This section describes how I searched 8 antimony-doped crystals that contain sulfur for a change in volume per atom of 0.8 % (within 0.2 %), computing the change in volume per atom for each candidate in turn with PBE+D3(BJ) in the unnamed code. The table below gives the distance to the site's neighbours of every candidate, taken from earlier calculations.

\begin{tabular}{lrrr}
\hline
candidate & crystal structure & defect & mean distance to neighbours (Å) \\
\hline
Zr2TeS3 & P3m1 & Sb-doped, +3\% biaxial strain in the (0001) plane, cell of 24 atoms & 2.8682 \\
Pt3Se4S2 & P3m1 & Sb-doped, cell of 36 atoms & 2.6408 \\
MoSeS & P-6m2 & Sb-doped, cell of 24 atoms & 2.5564 \\
Zr3Se4S2 & R3 & Sb-doped, cell of 36 atoms & 2.8985 \\
Pt3SnSe6S2 & P3m1 & Sb-doped, cell of 48 atoms & 2.6522 \\
HfNbS4 & P-3m1 & Sb-doped, cell of 24 atoms & 2.6091 \\
GaIn3Se3S & P3m1 & Sb-doped, cell of 32 atoms & 2.8239 \\
TiSn2Se3S3 & P3m1 & Sb-doped, cell of 36 atoms & 2.6743 \\
\hline
\end{tabular}

Among antimony-doped crystals that contain sulfur, a larger distance to the site's neighbours has mostly gone with a smaller change in volume per atom in earlier results, and I chose candidates accordingly.

For the first candidate, Sb-doped HfNbS4, the calculation gives 4.4 %.

To bring the result down, I turned to Sb-doped Zr2TeS3, which has a larger distance to the site's neighbours of 2.8682 Å. Its result is −0.4 %.

From a linear estimate based on the last two results, the target corresponds to a distance to the site's neighbours near 2.8034 Å. The closest remaining candidate is Sb-doped GaIn3Se3S, with 2.8239 Å. Its result is 0.9 %.

The search therefore ends here, with this crystal as the one sought.